Among 13 crystals that contain aluminium, which has a bulk modulus of 165 GPa? We accept a deviation of 6 GPa. The bulk modulus comes from SevenNet-l3i5 calculations in SevenNet 0.13.0, one candidate at a time.

The table below shows the volume per atom of each candidate, as found in earlier calculations.

| candidate | structure | volume per atom (Å³) |
|---|---|---|
| BaAl2Ga2 | C2/m | 23.430 |
| Li2TiAl | Heusler | 15.061 |
| Al2Co2Pt | I4/mmm | 12.434 |
| EuAl9CoPd | P-6m2 | 18.233 |
| MgAl4CdO8 | F-43m | 10.357 |
| Al3NiPt | P3m1 | 15.029 |
| Y2TiAlO6 | P4/mmm | 11.009 |
| Lu6AlGaO12 | R-3 | 12.688 |
| Al3Ga3As5P | Cm | 23.142 |
| AlCo2Ag2Bi | P3m1 | 17.929 |
| Sc5Al2N7 | C2/m | 10.713 |
| AlGa2In2As3P2 | Cm | 24.611 |
| Sc3AlCd2O8 | R-3m | 12.741 |

Among crystals that contain aluminium, those with a larger volume per atom mostly have a lower bulk modulus, according to earlier results. The search follows this.

We start with Y2TiAlO6, which gives 204 GPa. The result exceeds the target, so a larger volume per atom is needed. Al3NiPt has 15.029 Å³ and gives 153 GPa. That is too low. So we take a crystal with a smaller volume per atom: Sc3AlCd2O8, at 12.741 Å³. It gives 142 GPa. Sc3AlCd2O8 breaks the rule, since its result moved away from the target. The volume per atom alone does not decide. We continue. Since the value is too low, the next candidate has a smaller volume per atom. That is Al2Co2Pt, with 12.434 Å³. Its result is 190 GPa. This lies above the target. We move to a larger volume per atom and pick Lu6AlGaO12 (12.688 Å³). It gives 164 GPa. That matches the target of 165 GPa. The search ends here.